The volume per atom of PdPtSiGe (P2_1/m) depends on the biaxial strain in the (100) plane. The setting at which it reaches 16.162 Å³, within 0.010 Å³, is located here by calculations with CHGNet 0.3.0 in the chgnet package. Only the settings -1, -0.5, 0, +0.5 and +1 % are accessible to calculation.

The initial run is made at 0 %. It gives 16.218 Å³. The next run uses −0.5 % and gives 16.158 Å³. This setting was chosen because the value so far was too high, and stretching a crystal usually gives it more volume. The deviation from the target is within the tolerance, and the search ends here.